The aim is to find, among 11 crystals of space group Pmm2, a crystal whose bulk modulus is 32.00 GPa to within 4.00 GPa. Candidates were calculated one after another using SevenNet-0 in SevenNet. For each candidate, the volume per atom has already been calculated. These values are collected below.

```
candidate,volume per atom (Å³)
In3Cu2Au2Sn,20.18
MnFe2Ni2Pt3,13.26
ZnHg2PbTe4,37.29
ZnCdHg2Te4,34.78
BaSrTiPbO6,14.77
ZrSi4Ge4SnC2,19.09
Al5InAs6,24.41
Co3Cu3Sn2,13.50
Hf3NbO8,11.22
Sc7GaN8,14.34
Al3BSb2As2,23.35
```

Among crystals of space group Pmm2, a larger volume per atom has in earlier results mostly gone together with a lower bulk modulus, and the search makes use of this.

A first calculation on Al5InAs6 yields 61.93 GPa. As the result exceeds the target, the search moves to a larger volume per atom. The next candidate, ZnCdHg2Te4 (34.78 Å³), yields 36.45 GPa. Linear estimate from the last two points: target at a volume per atom of about 36.59 Å³. Closest remaining candidate: ZnHg2PbTe4, at 37.29 Å³. Result: 32.39 GPa. Since the value is within the tolerance, this crystal is identified as the one sought, and no further candidates need to be examined.